Among 11 crystals of three elements, one with a heat capacity at 300 K of 24.67 J/(K·mol of atoms) within 0.20 J/(K·mol of atoms) is sought. Candidates are calculated one after another using PET-OMAD-S in UPET.

The following table gives the known mean atomic mass of every candidate.

```
candidate         mean atomic mass (u)
Sc4As3P (Pm-3m)                     54
InAuPd2 (P-3m1)                    131
Al2CoOs (P4/mmm)                    76
MgZn3Te4 (P-43m)                    91
Sc4CuRu3 (Im-3m)                    68
PbSnS2 (R-3m)                       98
Ga3BP4 (P-43m)                      43
InB3P4 (P-4m2)                      34
Na7LiS4 (P-43m)                     25
ZnAlRh2 (P4/mmm)                    75
Sc4SeS3 (Pm-3m)                     44
```

For crystals of three elements, previous results show a higher heat capacity at 300 K in most cases where the mean atomic mass is higher. This relation directs the search.

The first candidate is PbSnS2, with a heat capacity at 300 K of 26.02 J/(K·mol of atoms). As the result exceeds the target, the next candidate has a lower mean atomic mass. This is Al2CoOs, at 76 u, which gives 22.18 J/(K·mol of atoms). The last two results, taken on a straight line, point to a mean atomic mass of about 90 u. The closest remaining crystal, MgZn3Te4 with 91 u, gives 23.97 J/(K·mol of atoms). The search ended without a match. The results so far and the rule that guided the search place the wanted crystal at a mean atomic mass between 91 u and 98 u, but none of the untried candidates lies in that range. The closest result was that of MgZn3Te4, at 23.97 J/(K·mol of atoms).